Search among crystals with the hcp structure for a crystal with a given density of states near the Fermi level

Which of 14 crystals with the hcp structure has a density of states near the Fermi level of 1.947 states/eV per atom, within 0.070 states/eV per atom? I calculate the density of states near the Fermi level candidate by candidate with rSCAN in GPAW. Before starting, I collect the known mean nearest-neighbour distance of each candidate from earlier calculations in a table.

```json
[
  {"candidate": "La", "mean nearest-neighbour distance (Å)": 3.73},
  {"candidate": "Zn", "mean nearest-neighbour distance (Å)": 2.64},
  {"candidate": "Zr", "mean nearest-neighbour distance (Å)": 3.18},
  {"candidate": "Ta", "mean nearest-neighbour distance (Å)": 2.88},
  {"candidate": "Mg", "mean nearest-neighbour distance (Å)": 3.15},
  {"candidate": "Y", "mean nearest-neighbour distance (Å)": 3.56},
  {"candidate": "Ru", "mean nearest-neighbour distance (Å)": 2.64},
  {"candidate": "Tl", "mean nearest-neighbour distance (Å)": 3.41},
  {"candidate": "Hf", "mean nearest-neighbour distance (Å)": 3.12},
  {"candidate": "Ti", "mean nearest-neighbour distance (Å)": 2.86},
  {"candidate": "Al", "mean nearest-neighbour distance (Å)": 2.83},
  {"candidate": "Sb", "mean nearest-neighbour distance (Å)": 3.31},
  {"candidate": "Ag", "mean nearest-neighbour distance (Å)": 2.89},
  {"candidate": "Be", "mean nearest-neighbour distance (Å)": 2.21}
]
```

I guide the choice by a trend seen in earlier results for crystals with the hcp structure: those with a larger mean nearest-neighbour distance mostly have a higher density of states near the Fermi level.

For the first candidate, Ag, the result is 0.266 states/eV per atom.

With the result below the target, I go to a larger mean nearest-neighbour distance and calculate La (3.73 Å). It gives 1.901 states/eV per atom.

The result is close enough to 1.947 states/eV per atom, so this crystal is my answer.